## Biaxial strain in the (110) plane as a control on the mean nearest-neighbour distance of LiH2N (I-4)

Using PBEsol in SIESTA 5.4.2, we look for the biaxial strain in the (110) plane that brings the mean nearest-neighbour distance of LiH2N (I-4) to 1.308 Å, allowing a tolerance of 0.001 Å. It should be kept in mind that the calculations were restricted to -4.5, -3, -1.5 and 0 %.

Starting at -4.5 %, the result is 1.299 Å. The current value is too low, and the physics offers a clear guide here: stretching a crystal usually moves its atoms apart. Following this, the search turns to -3 %, where the value is 1.302 Å. The last two runs, joined by a straight line, point to roughly 0.0 %. At 0 %, the closest setting available, the value is 1.308 Å. With the result now inside the tolerance, the search ends. It required three runs in all.